To find the pressure at which the density of NbRu3 (Cu3Au type) comes to 11.57 g/cm³, give or take 0.02 g/cm³, I did a series of r2SCAN+rVV10 runs in VASP. Runs are possible at 0, 2.5, 5, 7.5 and 10 GPa and at no other settings.

I started at 0 GPa, which gives 11.38 g/cm³. The result so far is too low. Since pressure raises the density, I moved to 5 GPa, which gives 11.57 g/cm³. That is close enough to 11.57 g/cm³, so I ended the search here.